### PbS (rock salt): finding the pressure that gives the wanted shortest interatomic distance

This report tracks a search: we vary the pressure for PbS (rock salt) until its shortest interatomic distance reaches 2.982 Å within 0.007 Å, calculating with PBEsol in the unnamed code. At present the workflow accepts just the settings -2, -1, 0, 0.3, 0.7, 1.5, 5 and 10 GPa.

We begin with a run at 0 GPa, which gives 2.951 Å. The last run leaves the value too low. It is known that pressure usually brings the atoms closer together. Accordingly, the next run takes -1 GPa, giving 2.969 Å. The last two runs define a straight line that meets the target at roughly -1.72 GPa. We take -2 GPa, the nearest available setting, and obtain 2.987 Å. The result matches 2.982 Å within the tolerance, and the search stops after three runs.